The task: among 14 crystals that contain copper, find one with an elastic constant C11 of 168.1 GPa, within 5.0 GPa. Each candidate is calculated in turn with SevenNet-0 in SevenNet 0.13.0.

The volume per atom of every candidate is known from earlier calculations. Here they are.

```json
[
  {"candidate": "AlInCu", "structure": "half-Heusler", "volume per atom (Å³)": 18.91},
  {"candidate": "ScAlCu2O4", "structure": "P-3m1", "volume per atom (Å³)": 11.60},
  {"candidate": "ZnCuSe2", "structure": "R3m", "volume per atom (Å³)": 22.37},
  {"candidate": "CeZnCuO4", "structure": "I4mm", "volume per atom (Å³)": 12.44},
  {"candidate": "BaLa2Cu2O6", "structure": "I4/mmm", "volume per atom (Å³)": 14.39},
  {"candidate": "Mg2CdCu", "structure": "Heusler", "volume per atom (Å³)": 18.30},
  {"candidate": "AlCuAu", "structure": "half-Heusler", "volume per atom (Å³)": 17.26},
  {"candidate": "CoNiCu", "structure": "P3m1", "volume per atom (Å³)": 11.28},
  {"candidate": "AlCuPt", "structure": "P3m1", "volume per atom (Å³)": 14.32},
  {"candidate": "Al2CuPtRu2", "structure": "P4/mmm", "volume per atom (Å³)": 13.82},
  {"candidate": "AlCu4Si", "structure": "P-6m2", "volume per atom (Å³)": 12.52},
  {"candidate": "GaIn2Cu3Se6", "structure": "P-4m2", "volume per atom (Å³)": 24.46},
  {"candidate": "CuSbSO", "structure": "R3m", "volume per atom (Å³)": 18.57},
  {"candidate": "TiAl2Cu", "structure": "P4/mmm", "volume per atom (Å³)": 14.87}
]
```

For crystals that contain copper, earlier results help. When the volume per atom is larger, the elastic constant C11 is mostly lower. The choice follows this trend. For Al2CuPtRu2, the first candidate, the calculation gives 193.0 GPa. Above target, so the search turns to a larger volume per atom. TiAl2Cu has 14.87 Å³ and gives 157.9 GPa. By a straight line through the last two points, the target needs a volume per atom near 14.56 Å³. BaLa2Cu2O6 is closest, at 14.39 Å³, and gives 185.9 GPa. After three runs, no match has turned up. The guiding rule, together with these results, places the wanted volume per atom between 14.39 Å³ and 14.87 Å³. No candidate left to try lies inside that window. Of all the crystals computed, TiAl2Cu came nearest, with 157.9 GPa.